Our question is which of 8 crystals of three elements has a band gap equal to 0.43 eV, within a tolerance of 0.10 eV. We answer it by calculating one candidate at a time, with WC in PySCF 2.15.1. It should be mentioned that the crystal structures were taken from an earlier relaxation with r2SCAN.

We already know the mean atomic mass of all candidates. It is listed below.

| candidate | mean atomic mass (u) |
|---|---|
| PdIrGe (P4/nmm) | 124 |
| InHO2 (Pmn2_1) | 37 |
| HfSiO4 (I4_1/amd) | 45 |
| CuIrMo2 (P4mm) | 112 |
| ScAuSi (half-Heusler) | 90 |
| HfPbO3 (cubic perovskite) | 87 |
| Cd2TeS (R3m) | 96 |
| CsCdCl3 (cubic perovskite) | 70 |

Within crystals of three elements, earlier results show that the band gap is mostly smaller when the mean atomic mass is higher. This observation guides the choice that follows.

Our starting candidate is Cd2TeS, whose band gap is found to be 0.00 eV.

The result falls short of the target. Following the rule of thumb, we move to a lower mean atomic mass and calculate ScAuSi, whose mean atomic mass is 90 u. The result is 0.37 eV.

This crystal meets the target within the tolerance, which concludes the search.